Which of 10 crystals of space group P1 has a minimum direct gap of 1.794 eV, within 0.100 eV? I calculate the minimum direct gap with r2SCAN+D3(BJ) in GPAW 26.7.0, one candidate at a time. I list the known mean atomic mass for each candidate here.

```
candidate  mean atomic mass (u)
Be4I5Br3                   75.9
H2SeO3                     21.5
TeH2O3                     29.6
P8TeSe11                   62.2
H2SO3                      13.7
In4SeS3                    79.3
P8Se11S                    57.4
Se5S                       71.2
GaIn2Se3                   89.4
P8Se11O                    56.6
```

In earlier results for crystals of space group P1, the mean atomic mass and the minimum direct gap mostly move in opposite directions: a higher mean atomic mass usually means a smaller minimum direct gap. I let this guide the search.

Starting with H2SeO3, I find 5.078 eV. The result is above the target. I therefore choose Se5S, with a higher mean atomic mass of 71.2 u, and get 1.431 eV. I draw a straight line through the last two points and read off a mean atomic mass of about 66.3 u. Among those left, P8TeSe11 (62.2 u) is nearest, and I get 1.838 eV. This is the crystal I was looking for, so the search ends after three runs.